### Screening single layers by ionisation energy

Among 13 single layers, we look for an ionisation energy of 4.379 eV, with a tolerance of 0.100 eV. The ionisation energy is calculated with LDA in CP2K, one crystal after another. Here are the band gaps of the candidates, from calculations done before.

```
candidate     band gap (eV)
Ge6Te5S                0.74
BiAs3Te4Se2            0.67
InSbTe2Se              0.48
BiSbSeS2               0.56
TiGeO3                 1.65
Sb4Se5S                0.82
ZrCl2                  0.54
InI3                   1.67
GeSn3TeSe4S3           0.28
Mg2ZnCl6               5.20
SnF4                   4.11
Sc2SnTe4               0.42
ZnCdBr4                3.40
```

For single layers, earlier results suggest that the band gap and the ionisation energy tend to rise together. That helps in choosing which candidate to try.

Our first choice is ZnCdBr4, with a result of 7.264 eV. We need a lower value, so we choose Ge6Te5S with its smaller band gap of 0.74 eV. It gives 4.317 eV. This is the crystal we were after, which ends the search after two runs.